This search concerns TiAl (P4/mmm) and its Fermi velocity. The target is 3.764 ×10⁵ m/s, with a tolerance of 0.007 ×10⁵ m/s. The setting to vary is the biaxial strain in the (001) plane, and the runs use PBE in Elk 10.4.9. The structures used here were not relaxed with the same method. Their relaxation had been done with PBEsol. Calculations are available only at -3, -1.5, 0, +1.5 and +3 %.

The first run is at 0 %. It gives 3.699 ×10⁵ m/s. The value so far is too low. The direction of change is not yet known. A run at +1.5 % is made to find it. It gives 3.688 ×10⁵ m/s. That step led away from the target. The next setting, −3 %, lies on the other side. It yields 3.761 ×10⁵ m/s. The result lies within the tolerance. The search took three runs in total.